Matching a target maximum atomic spin moment within a set of crystals that contain manganese

Which of 10 crystals that contain manganese has a maximum atomic spin moment of 2.088 μB (tolerance 0.100 μB)? Candidates are evaluated sequentially with WC in SIESTA 5.4.2.

Earlier calculations give the volume per atom of each candidate:

| candidate | volume per atom (Å³) |
|---|---|
| MnCuO2 (C2/m) | 11.294 |
| MnCd4S5 (R3m) | 24.305 |
| NbMnSi (P-62m) | 13.533 |
| CaMn4O8 (R-3m) | 11.631 |
| MnZn3 (Cu3Au type) | 13.066 |
| MnPd (CsCl type) | 14.396 |
| MnTlNi2 (Heusler) | 13.739 |
| MnSe (NiAs type) | 18.618 |
| Mn2Fe3Ni (P4/mmm) | 10.906 |
| MnFeCoNi (Pmmm) | 10.539 |

Earlier results for crystals that contain manganese show that a larger volume per atom mostly accompanies a larger maximum atomic spin moment. This trend guides the choice of candidates.

The first calculation, for NbMnSi, yields 0.795 μB.

The last value lies below the target. Moving to a larger volume per atom, MnSe (18.618 Å³) is calculated, and 4.208 μB is obtained.

A linear estimate in volume per atom gives about 15.459 Å³. The best match left is MnPd (14.396 Å³), with 3.793 μB.

The next candidate, MnTlNi2, has a smaller volume per atom of 13.739 Å³, chosen because the last result was too high. Its result is 3.561 μB.

We find no crystal that meets the criterion. The expected volume per atom lies between 13.533 Å³ and 13.739 Å³, as inferred from the computed values and the rule used to select candidates. None of the candidates not yet computed has a volume per atom in that range. The closest computed value, 0.795 μB, belongs to NbMnSi.